Finding the pressure at which NiRuSi2 (P4/mmm) reaches a target minimum optical phonon frequency

The question: at which pressure does the minimum optical phonon frequency of NiRuSi2 (P4/mmm) reach 133.52 cm⁻¹, within 0.50 cm⁻¹? We answer it with PBEsol calculations in VASP. The available settings are 0, 1.5, 3 and 6 GPa. No other values can be run.

The search begins at 0 GPa, where the value is 128.23 cm⁻¹.

As the first run was made at an end of the range and fell short, there is just one direction left to explore. Trying 1.5 GPa gives 130.91 cm⁻¹.

The linear estimate from the last two runs is about 3.0 GPa. We take 3 GPa, the closest available setting. The result is 133.46 cm⁻¹.

This meets the target of 133.52 cm⁻¹. The search took three runs.